The task is to find one of 10 crystals of two elements whose minimum direct gap is 2.94 eV, within 0.08 eV. The minimum direct gap is obtained from calculations with LDA in Elk 10.4.9, made for a single candidate at a time. It should be said that the structures were not relaxed in these calculations but had been relaxed beforehand with r2SCAN+rVV10. The mean atomic mass is already known for every candidate and is listed in the table below.

```
candidate  structure  mean atomic mass (u)
HfS2       CdI2 type                  80.9
InS             R-3m                  73.4
PbO             Pbcm                 111.6
MgS             Cmcm                  28.2
WTe2        P6_3/mmc                 146.3
TlI             Cmcm                 165.6
Se2C            Pa-3                  56.7
SiH            P-3m1                  14.5
MoSe2            R3m                  84.6
BN               R3m                  12.4
```

Earlier results for crystals of two elements show that those with a higher mean atomic mass mostly have a smaller minimum direct gap. This guides the choice among the candidates.

We begin with WTe2, for which the calculation gives 0.95 eV. Since the result falls short of the target, we turn to a lower mean atomic mass and take Se2C, with 56.7 u, which gives 2.39 eV. On a linear estimate from the last two results, the target corresponds to a mean atomic mass of roughly 22.5 u. The closest remaining candidate is MgS, at 28.2 u, which yields 2.94 eV. That agrees with 2.94 eV within the tolerance, so this crystal is the one we were looking for.